### Selecting from crystals of space group F-43m by volume per atom

Target volume per atom 30.7 Å³, tolerance 0.9 Å³, among 12 crystals of space group F-43m. Calculations one candidate at a time, PBE in VASP.

Candidates with their known mean atomic mass:

| candidate | mean atomic mass (u) |
|---|---|
| Ga4PtRu | 96 |
| Ti5Si2Te | 53 |
| AlO4 | 18 |
| CaZnBr4 | 71 |
| HoHgBr4 | 114 |
| TmI4 | 135 |
| Cu5Mo | 69 |
| SrTi2O4 | 35 |
| BiSb4O | 119 |
| BeSe5 | 67 |
| ZnBe4Se | 30 |
| Hg2H | 134 |

For crystals of space group F-43m, mean atomic mass and volume per atom have mostly risen together in earlier results: a higher mean atomic mass, a larger volume per atom. Candidates are picked accordingly.

First candidate: SrTi2O4, with a volume per atom of 16.2 Å³.

Being below the target, this result points to a crystal with a higher mean atomic mass. Ga4PtRu, whose mean atomic mass is 96 u, gives 15.5 Å³.

Ga4PtRu does not follow the rule of thumb: its result is further from the target. Other factors besides the mean atomic mass play a part. A higher mean atomic mass should raise the result. Candidate TmI4 (135 u) gives 47.1 Å³.

Straight-line estimate: mean atomic mass 115 u. Next: HoHgBr4, at 114 u. Result 30.9 Å³.

The target was 30.7 Å³, and this crystal meets it. Search stopped after four runs.